Candidates come from a set of 11 crystals that contain cadmium, and r2SCAN+D3(BJ) calculations in GPAW 26.7.0 give the minimum direct gap of each in turn until one reaches 2.348 eV, within 0.080 eV.

The following table lists the formation energy for each candidate, taken from earlier calculations.

```json
[
  {"candidate": "CdHgSeS", "structure": "P3m1", "formation energy (eV/atom)": -0.5149},
  {"candidate": "HgCdTe2", "structure": "P-4m2", "formation energy (eV/atom)": -0.3574},
  {"candidate": "Zn3CdCl8", "structure": "R-3m", "formation energy (eV/atom)": -1.3732},
  {"candidate": "CdSnS2", "structure": "R3m", "formation energy (eV/atom)": -0.4656},
  {"candidate": "ZnCdSe2", "structure": "P-4m2", "formation energy (eV/atom)": -0.7661},
  {"candidate": "MgCdPI", "structure": "P3m1", "formation energy (eV/atom)": -0.6067},
  {"candidate": "CdPbTe2", "structure": "R3m", "formation energy (eV/atom)": -0.2816},
  {"candidate": "Cd2AsI", "structure": "R3m", "formation energy (eV/atom)": -0.3931},
  {"candidate": "ZnCdSe2", "structure": "P3m1", "formation energy (eV/atom)": -0.7503},
  {"candidate": "AlCd2AgSe4", "structure": "I-42m", "formation energy (eV/atom)": -0.7197},
  {"candidate": "CdSe", "structure": "NiAs type", "formation energy (eV/atom)": -0.6257}
]
```

Earlier results for crystals that contain cadmium show that those with a higher formation energy mostly have a smaller minimum direct gap. This guides the choice of the next candidate.

The search begins with AlCd2AgSe4. Its minimum direct gap comes out at 1.322 eV. Since the value is too low, the next choice is ZnCdSe2 (P-4m2), with a lower formation energy of -0.7661 eV/atom. The calculation returns 1.352 eV. The result lies below the target. We move to a lower formation energy and take Zn3CdCl8 (-1.3732 eV/atom), which yields 4.674 eV. After three runs, the search stops without a crystal that meets the target of 2.348 eV. The trend in the results and the guiding rule point to formation energy between -1.3732 eV/atom and -0.7661 eV/atom. No remaining candidate lies in that interval. ZnCdSe2 (P-4m2) comes closest, with 1.352 eV.